We search 15 crystals that contain molybdenum for a formation energy of −0.42 eV/atom, within 0.09 eV/atom, calculating one candidate at a time with PBEsol in VASP. Previous calculations supply the mean nearest-neighbour distance for all candidates, which the table shows.

| candidate | mean nearest-neighbour distance (Å) |
|---|---|
| MnMo2Si (Heusler) | 2.60 |
| Nb2Ru3MoSi3 (Amm2) | 2.49 |
| NbW2Mo (Pmmm) | 2.74 |
| Co7W3Mo3 (R3m) | 2.46 |
| CsVMo2O8 (P-3m1) | 1.90 |
| Ta2MoSi5Ge (Cm) | 2.64 |
| TiCo8Mo3 (P3m1) | 2.42 |
| Zr3Mo3Si2 (R32) | 2.61 |
| Ta2W2MoN5 (C2) | 2.18 |
| Sr2NiMoSe6 (Fm-3m) | 2.60 |
| Al3WMo2O12 (C2/m) | 1.88 |
| HfTiMo2 (P2/m) | 2.68 |
| NdMo6Se8 (R-3) | 2.55 |
| FeMo3 (Fm-3m) | 2.65 |
| Ba2NiMoO6 (Fm-3m) | 2.12 |

The choice follows a trend seen in earlier results for crystals that contain molybdenum. Those with a larger mean nearest-neighbour distance mostly have a higher formation energy.

We start with Nb2Ru3MoSi3, whose formation energy comes out at −0.60 eV/atom. That is too low, so we turn to a crystal with a larger mean nearest-neighbour distance: NdMo6Se8, with 2.55 Å. It gives −0.77 eV/atom. The result for NdMo6Se8 moves away from the target, against the rule of thumb, so the mean nearest-neighbour distance does not decide everything. Since the value lies below the target, we move to a larger mean nearest-neighbour distance and take HfTiMo2, at 2.68 Å. It yields 0.00 eV/atom. Joining the last two results with a straight line, we expect the target near a mean nearest-neighbour distance of 2.61 Å. The nearest candidate left is Zr3Mo3Si2, with 2.61 Å. It yields −0.34 eV/atom. This crystal meets the requirement, and we end the search.